## Target density of SiGe (zinc blende) and the corresponding pressure

The aim is to establish, by PBEsol calculations in GPAW 26.7.0, the pressure at which the density of SiGe (zinc blende) equals 4.037 g/cm³ to within 0.009 g/cm³. Runs are limited to 0, 1, 2, 3 and 4 GPa, and no intermediate settings are available.

The first run, at 0 GPa, gives 3.898 g/cm³. The result stands too low, and pressure raises the density. On that basis 1 GPa is chosen next and gives 3.944 g/cm³. The last two runs, joined by a straight line, point to about 3.0 GPa. The run at 3 GPa, the nearest available, gives 4.032 g/cm³. That is close enough to the target, and the search stops at this point.